This search goes through 15 crystals that contain germanium to find one with a minimum direct gap of 1.0 eV, within 0.1 eV. The minimum direct gap is calculated with PBE in CP2K 2026.2, one candidate at a time. Before these calculations, the crystal structures had been relaxed with r2SCAN.

The mean atomic mass of each candidate is already known, as listed in the table below.

| candidate | structure | mean atomic mass (u) |
|---|---|---|
| ZrGeO4 | Cmmm | 37.98 |
| Y2HfGeO7 | Cm | 49.18 |
| CaGe6N8 | Imm2 | 39.19 |
| Si3GeO8 | C2/m | 23.74 |
| ZrSi2GeO8 | P3m1 | 29.00 |
| Si2Ge3Sn | I-4m2 | 65.46 |
| MnGeO3 | R-3 | 35.11 |
| GePb2O6 | C222 | 64.78 |
| Si2Ge3SnN8 | Pm | 36.06 |
| Si2GePbO8 | P3m1 | 38.67 |
| SiGe3O8 | C2/m | 31.16 |
| Ru4Si3Ge | R3 | 70.15 |
| Si5Ge | Imm2 | 35.51 |
| Ge6Sn2TeSe7 | Pm | 84.60 |
| Ge2SnO6 | C222 | 40.00 |

What do earlier results for crystals that contain germanium tell us? Mostly, a higher mean atomic mass goes together with a smaller minimum direct gap, and we will let this guide the choice. As a first try, MnGeO3 gives 1.4 eV. Because the result is too high, we choose Ge2SnO6, whose mean atomic mass of 40.00 u is higher. Its result is 2.7 eV. Here Ge2SnO6 breaks the rule of thumb, since its result lies further from the target. This shows that mean atomic mass is not everything, so we keep searching. Because the result is too high, we choose GePb2O6, whose mean atomic mass of 64.78 u is higher. Its result is 0.9 eV. Here we have found the crystal we wanted, after three runs.